Screening crystals of four elements by formation energy

Goal: a formation energy of -3.1327 eV/atom, within 0.1000 eV/atom, among 14 crystals of four elements. Candidates are calculated singly with PBE in CP2K.

Earlier calculations give the volume per atom of each candidate:

| candidate | volume per atom (Å³) |
|---|---|
| ZnCdSnO4 (Pmc2_1) | 13.59 |
| CaTiSeO2 (P3m1) | 15.19 |
| KAlTeS (Pmm2) | 32.87 |
| In4Sb2AsP (P222_1) | 32.38 |
| Ni2Ru2Si3Ge (Pm) | 13.37 |
| CaAl2Ga2O7 (P-1) | 13.51 |
| Ba2SrTi3O9 (P4/mmm) | 12.90 |
| Ca2ScNbO6 (P4/mmm) | 13.22 |
| LaNbInC (P6_3mc) | 20.34 |
| MgZnCd2Se4 (I-4) | 27.70 |
| TaNbAsP (Imm2) | 16.88 |
| RuSnPb2O6 (I4/m) | 13.74 |
| NbMoCN (Pmm2) | 10.82 |
| La2ScAl3O9 (Cmmm) | 10.64 |

For crystals of four elements, earlier results link volume per atom and formation energy: where the volume per atom is larger, the formation energy is mostly higher. This trend guides the choice.

1. The calculation for CaAl2Ga2O7, the first candidate, gives -2.5186 eV/atom.
2. Above the target: the next choice is La2ScAl3O9, with a smaller volume per atom of 10.64 Å³, giving -3.0923 eV/atom.

The match is within the tolerance, so the search over crystals is complete.